Finding the pressure that gives Ru (hcp) the density we want

For Ru (hcp), we look for the pressure that brings the density to 13.10 g/cm³, within 0.02 g/cm³. Each run uses LDA in GPAW 26.7.0. Here the calculations cover 0, 3, 6 and 9 GPa and no other settings.

We begin with 9 GPa, which gives 13.20 g/cm³.

Right now we are too high. Here the physics helps: pressure raises the density. That points us to 6 GPa, which gives 13.10 g/cm³.

We are within the tolerance now, so we can stop. In total it takes two runs.